## Searching among crystals of space group P-6m2 for a chosen Debye temperature

One at a time, 14 crystals of space group P-6m2 are examined with SevenNet-l3i5 in SevenNet to find a crystal whose Debye temperature comes to 268.60 K, within 10.00 K. The table below lists the candidates together with their mean nearest-neighbour distance, as obtained in earlier calculations.

| candidate | mean nearest-neighbour distance (Å) |
|---|---|
| In2CdGeO6 | 2.016 |
| La2LuScO6 | 2.184 |
| MgCo4Ge | 2.394 |
| Fe2BiP | 2.418 |
| HfNbC2 | 2.280 |
| Al2CuAuO4 | 1.938 |
| Ti2PBr | 2.543 |
| TaCo6W | 2.493 |
| Ti2S2O | 2.244 |
| Ba2Sc2As2C | 2.731 |
| Ca2Sc2As2C | 2.606 |
| VMo2C3 | 2.159 |
| NbMoN2 | 2.171 |
| TiCo6Mo | 2.491 |

Previous results for crystals of space group P-6m2 reveal that the mean nearest-neighbour distance and the Debye temperature tend to move in opposite directions, those with a larger mean nearest-neighbour distance mostly having a lower Debye temperature. This helps to narrow the search.

The search starts with Ti2S2O, which gives 447.14 K. Since the value is too high, the next candidate should have a larger mean nearest-neighbour distance. Ca2Sc2As2C, with 2.606 Å, gives 319.83 K. Linear estimation gives a mean nearest-neighbour distance of about 2.752 Å for the target. Among the candidates left, Ba2Sc2As2C lies nearest at 2.731 Å, and its result is 219.39 K. After three runs, the search closes without a match. Taken together with the rule that guided it, the results point to a crystal whose mean nearest-neighbour distance lies between 2.606 Å and 2.731 Å, yet none of the remaining candidates falls in that range. The nearest result was that of Ba2Sc2As2C, at 219.39 K.